Which of 8 crystals that contain gallium has a density of states near the Fermi level of 0.438 states/eV per atom, within 0.010 states/eV per atom? The density of states near the Fermi level is calculated for one candidate at a time with RPBE+D3 in GPAW 26.7.0. All calculations start from geometries previously relaxed with PBE.

The table below gives the known mean atomic mass for every candidate.

| candidate | structure | mean atomic mass (u) |
|---|---|---|
| Ga2SbP | R-3m | 73.05 |
| Ga2InAsN2 | I-4m2 | 59.53 |
| GaInAsN | P3m1 | 68.37 |
| Ga2SbAsN2 | I-4m2 | 60.69 |
| AlGa2AsN2 | I-4m2 | 44.89 |
| La2GaAgAu4 | R-3m | 155.41 |
| GaSb | I-4m2 | 95.74 |
| GaInBi2 | R3m | 150.63 |

Earlier results for crystals that contain gallium show that those with a higher mean atomic mass mostly also have a higher density of states near the Fermi level. This relation guides the choice of the next candidate.

1. Ga2SbAsN2 is calculated first. Its density of states near the Fermi level is 0.290 states/eV per atom.
2. Being too low, the last result points to a higher mean atomic mass. Ga2SbP, with 73.05 u, is calculated next and gives 0.440 states/eV per atom.

This candidate satisfies the target within the tolerance, which completes the search after two runs.